CaCd2As2 (P-3m1): volume per atom against biaxial strain in the (0001) plane

Aim: find the biaxial strain in the (0001) plane at which CaCd2As2 (P-3m1) has a volume per atom of 25.752 Å³, within 0.070 Å³. Method: PBE, run in VASP 6.6.1. No setting other than -1.5, 0, +1.5 and +3 % can be run.

At 0 %, the first calculation gives 24.810 Å³. So far the result is too low. It is known that stretching a crystal usually gives it more volume. The search therefore moves to +3 %, which gives 25.785 Å³. That meets the target of 25.752 Å³ within the tolerance, so no further runs are needed.